We look among 9 crystals that contain hafnium for a minimum direct gap of 0.75 eV, within 0.07 eV. The minimum direct gap is computed for a single candidate at a time, using PBEsol in VASP 6.6.1.

For each candidate, the volume per atom comes from earlier calculations. They are listed here.

```
candidate,structure,volume per atom (Å³)
Zr2HfTiO8,R3m,10.3
HfSn5N8,F-43m,13.2
HfTi3O8,I-42m,10.0
Ba4ZrHf3S12,P-1,23.9
HfO2,P2_12_12,10.6
Zr2HfSiO8,R-3m,10.1
ZrHfTi2S8,Pm,18.2
HfTi2Pb3O9,P-3m1,12.7
HfPdGe,half-Heusler,18.5
```

The choice follows a trend seen in earlier results for crystals that contain hafnium. In these crystals, the minimum direct gap mostly falls as the volume per atom rises. A larger volume per atom usually means a smaller minimum direct gap.

First up is Zr2HfTiO8, with a minimum direct gap of 2.07 eV.

To bring the value down, we need a larger volume per atom. ZrHfTi2S8 has 18.2 Å³ and gives 0.41 eV.

To bring the value up, we need a smaller volume per atom. HfSn5N8 has 13.2 Å³ and gives 0.79 eV.

This crystal is the one that was sought, and the search stops.